## Finding the pressure that gives AlGa2BAs4 (Pm) a target volume per atom

At which pressure does the volume per atom of AlGa2BAs4 (Pm) reach 20.565 Å³, within 0.070 Å³? Calculations with PET-OMat-S in UPET answer this. Runs are possible at 0, 1.5, 3 and 6 GPa and at no other setting.

The search begins with a run at 0 GPa, which gives 20.977 Å³. It is known that pressure lowers the volume per atom. Since the value so far is too high, this points the search toward 3 GPa, and that setting gives 20.200 Å³. A linear estimate based on the last two runs gives about 1.6 GPa. Running at the nearest setting, 1.5 GPa, yields 20.567 Å³. The search is therefore complete after three runs, with the result within the tolerance.